Among 13 crystals that contain boron, we look for one with a formation energy of -0.55 eV/atom, within 0.05 eV/atom, calculating the formation energy with r2SCAN in the unnamed plane-wave code for one candidate at a time. We start from the volume per atom values of the candidates, which earlier calculations have already provided.

| candidate | structure | volume per atom (Å³) |
|---|---|---|
| AlInBN3 | P3m1 | 10.53 |
| AuBS2 | P3m1 | 16.21 |
| Ti6Si2B | P-62m | 14.58 |
| W2SiB | P-6m2 | 12.99 |
| GaIn2B3Sb6 | P3m1 | 24.97 |
| LuAlB4 | Cmmm | 9.77 |
| LaNiBN | P4/nmm | 12.98 |
| AlBSb2 | R3m | 23.74 |
| BN | zinc blende | 5.88 |
| Al2GaIn2B3P8 | Pm | 18.01 |
| ScGaBN3 | P3m1 | 10.55 |
| NiW2B2 | Immm | 10.23 |
| AlIn2BSb4 | Cm | 29.02 |

Earlier work on crystals that contain boron shows that their volume per atom and formation energy mostly rise together: a larger volume per atom tends to mean a higher formation energy. This informs our choice.

1. The search starts with NiW2B2, which gives -0.46 eV/atom.
2. This is too high, so we turn to a crystal with a smaller volume per atom: LuAlB4, whose volume per atom is 9.77 Å³. It gives -0.54 eV/atom.

That result lies within the tolerance, which makes this crystal the one sought. The search took two runs in total.